### Screening crystals that contain carbon by minimum direct gap

Which of 12 crystals that contain carbon has a minimum direct gap of 0.95 eV, within 0.20 eV? The minimum direct gap is calculated for one candidate at a time with PBEsol+D3(BJ) in VASP.

The mean atomic mass of each candidate is known in advance and given below.

```
candidate,structure,mean atomic mass (u)
Si2PbC3,Imm2,49.9
CO2,I-4m2,14.7
SiGe2C3,P3m1,34.9
KCdCO3F,P-6m2,32.9
CO2,R32,14.7
SnC,wurtzite,65.4
SiC,P6_3mc,20.0
KCdCClO3,P-6m2,35.3
CO2,Pnma,14.7
SnC,zinc blende,65.4
GeC,P3m1,42.3
KCdHCO3,P-6m2,30.4
```

In earlier results on crystals that contain carbon, the minimum direct gap was mostly smaller for those with a higher mean atomic mass. This trend guides the choice. The search starts with CO2 (I-4m2), which yields 8.00 eV. Since the value exceeds the target, we pick SnC (wurtzite), with a higher mean atomic mass of 65.4 u. Its result is 1.03 eV. The result meets the target, so this crystal ends the search.